**Finding the pressure that gives BaCaZrHfO6 (Pmmm) a chosen lattice parameter a**

At which pressure does the lattice parameter a of BaCaZrHfO6 (Pmmm) reach 4.101 Å, within 0.003 Å? Calculations with PBEsol in VASP answer this. Runs can only be done at 0, 3, 6 and 9 GPa.

The first setting is 0 GPa, and it gives 4.123 Å. So far the result is too high. It is known that pressure usually shortens the lattice parameters. This points to 6 GPa as the next setting, which gives 4.078 Å. A straight line through the last two runs reaches the target at about 2.9 GPa. The nearest available setting is 3 GPa, which gives 4.100 Å. This is within the tolerance, and the search ends after three runs.